### A target formation energy among crystals of space group I4mm

This part records a search among 12 crystals of space group I4mm for a formation energy of -0.717 eV/atom, within 0.100 eV/atom. Each candidate was calculated on its own with PBEsol in CP2K. The table below lists the volume per atom of each candidate, taken from earlier calculations.

<table>
<tr><th>candidate</th><th>volume per atom (Å³)</th></tr>
<tr><td>NaLaTiO4</td><td>12.8</td></tr>
<tr><td>LaRhGe3</td><td>20.1</td></tr>
<tr><td>TaNbO5</td><td>18.7</td></tr>
<tr><td>KLaTiO4</td><td>13.5</td></tr>
<tr><td>VSiGe</td><td>13.7</td></tr>
<tr><td>BaSrCa2Nb4O12</td><td>13.2</td></tr>
<tr><td>ZrTiPb2O6</td><td>13.5</td></tr>
<tr><td>YMgGaO4</td><td>11.5</td></tr>
<tr><td>RbLaTiO4</td><td>16.4</td></tr>
<tr><td>TiWO5</td><td>17.2</td></tr>
<tr><td>HfTiPb2O6</td><td>13.1</td></tr>
<tr><td>BaIn2AgIr</td><td>24.8</td></tr>
</table>

For crystals of space group I4mm, the earlier data suggest a pattern: the volume per atom and the formation energy mostly rise together. So when I needed a higher formation energy, I looked at candidates with a larger volume per atom.

The first candidate was YMgGaO4. Its formation energy came out as -2.504 eV/atom. Since the result was too low, the next candidate needed a larger volume per atom. I chose TaNbO5, with 18.7 Å³, and got -2.684 eV/atom. Against the rule of thumb, TaNbO5 took the value further from the target. The volume per atom evidently does not decide everything, but I continued the search. To bring the value up, I turned to a crystal with a larger volume per atom. That was BaIn2AgIr, at 24.8 Å³, which gave -0.166 eV/atom. Too high. I picked LaRhGe3 next, with a smaller volume per atom of 20.1 Å³, and obtained -0.770 eV/atom. That matches the target of -0.717 eV/atom within the tolerance, which makes this crystal the one sought. The search took four runs.